# Screening crystals of space group R3m that contain nitrogen by minimum direct gap

Target: a minimum direct gap of 3.1 eV, give or take 0.1 eV. Candidates: 9 crystals of space group R3m that contain nitrogen. Method: G0W0@PBE in VASP, one crystal per run. The geometries come from an earlier relaxation with PBEsol, not from the method used for the values. Each candidate with its mean atomic mass, which we already have:

```
candidate  mean atomic mass (u)
ScInN2                    46.95
GaBN2                     27.14
GaAlN2                    31.18
YScN2                     40.47
KCNO                      20.28
CuCSN                     30.41
MgSiN2                    20.10
ScAlN2                    24.99
AgCNO                     37.47
```

Earlier results for crystals of space group R3m that contain nitrogen show that those with a higher mean atomic mass mostly have a smaller minimum direct gap. That guides the choice here. We start with KCNO, which gives 7.8 eV. Too high. So next a crystal with a higher mean atomic mass: ScInN2, whose mean atomic mass is 46.95 u. It gives 2.0 eV. The last two results, on a straight line, point to a mean atomic mass of about 41.89 u. YScN2 is closest with 40.47 u and gives 3.1 eV. That fits, so the search stops with this crystal after three runs.